For Nb4VSe8 (P6_3/mmc), the pressure giving a maximum atomic spin moment of 1.978 μB, with a tolerance of 0.010 μB, was searched for. The calculations were carried out at the PBEsol level using CP2K. The geometries used were obtained from a preceding relaxation with r2SCAN. The accessible settings are restricted to 0, 2, 4 and 8 GPa, and no runs are possible at any other value.

The first run, at 0 GPa, gave 2.242 μB.

A value above the target was obtained in the first run, which used a setting at one end of the range. The search is therefore continued on the one remaining side, with 4 GPa. The result is 2.096 μB.

According to a straight line through the last two runs, the target lies at about 7.2 GPa. The closest setting available, 8 GPa, gave 1.977 μB.

This lies within the tolerance, and the search is ended.

The complete sequence of runs is given in the following table.

| pressure (GPa) | max. spin moment of an atom (μB) |
|---|---|
| 0 | 2.242 |
| 4 | 2.096 |
| 8 | 1.977 |